Calculations with PET-OMat-S in UPET 0.3.1, one candidate at a time, are used to find which of 12 crystals that contain tantalum has a shear modulus of 87.57 GPa, within 6.00 GPa. From earlier calculations we already know the formation energy of every candidate. These values are collected in the following table.

<table>
<tr><th>candidate</th><th>formation energy (eV/atom)</th></tr>
<tr><td>TaNbVN3 (P-6m2)</td><td>-1.1401</td></tr>
<tr><td>Ta4CrRu3N4 (I4mm)</td><td>-0.6538</td></tr>
<tr><td>TaMoSi3Ge (Amm2)</td><td>-0.3377</td></tr>
<tr><td>Ta6C5 (C2/m)</td><td>-0.6807</td></tr>
<tr><td>ScTaInC (P-6m2)</td><td>-0.5563</td></tr>
<tr><td>Hf3TaC4 (R-3m)</td><td>-0.9468</td></tr>
<tr><td>TaNb3C4 (Pm-3m)</td><td>-0.5515</td></tr>
<tr><td>ZrTaAlC (P-3m1)</td><td>-0.6119</td></tr>
<tr><td>TaCu (C2/m)</td><td>0.2454</td></tr>
<tr><td>Hf2TaC3 (P-3m1)</td><td>-0.9244</td></tr>
<tr><td>TaV5N6 (P-6m2)</td><td>-1.1890</td></tr>
<tr><td>Ti2Ta2CN (Cmm2)</td><td>-0.8759</td></tr>
</table>

We can be guided by a trend seen before in crystals that contain tantalum: those with a higher formation energy mostly have a lower shear modulus.

1. The first candidate is Ta6C5, and its shear modulus comes out as 152.06 GPa.
2. This is too high, so we turn to a crystal with a higher formation energy: TaMoSi3Ge, with -0.3377 eV/atom. It gives 137.81 GPa.
3. Too high. We therefore choose TaCu, whose formation energy is higher (0.2454 eV/atom), and find 49.14 GPa.

At this point the search stops without a match. From the results so far and the rule that guided the search, the crystal we want should have a formation energy between -0.3377 eV/atom and 0.2454 eV/atom, yet none of the untried candidates falls in that range. The closest result came from TaCu, with 49.14 GPa.